For Ge3PbTe4 (R3m), the pressure is sought at which the volume per atom equals 28.674 Å³ within a tolerance of 0.100 Å³. The calculations are done with PET-OMat-S in UPET 0.3.1. Only the settings 0, 1, 2 and 3 GPa are available for the runs.

The search begins at 0 GPa, where the result is 31.207 Å³. The current value is too high. It is known that pressure lowers the volume per atom, so the search continues with 1 GPa, which yields 30.202 Å³. The change was in the right direction but too small. Moving further, to 3 GPa, gives 28.667 Å³. The target is thus met within the tolerance, and the search concludes after three runs.

The table below summarises every run described so far, arranged in the order of execution.

\begin{tabular}{lr}
\hline
pressure (GPa) & volume per atom (Å³) \\
\hline
0 & 31.207 \\
1 & 30.202 \\
3 & 28.667 \\
\hline
\end{tabular}